# Reaching a set lattice parameter a in SiAsCl (Ima2) by changing the pressure

The question is at which pressure the lattice parameter a of SiAsCl (Ima2) reaches 5.68 Å, within 0.01 Å. We answer it with PBE+D3(BJ) calculations in VASP. The available runs are at 0, 0.5, 1 and 1.5 GPa only.

The first calculation is at 0 GPa, and it gives 5.73 Å.
We are too high at the moment. We know that pressure usually shortens the lattice parameters. That points to 1 GPa, which gives 5.68 Å.
That is within the tolerance, so the search stops here.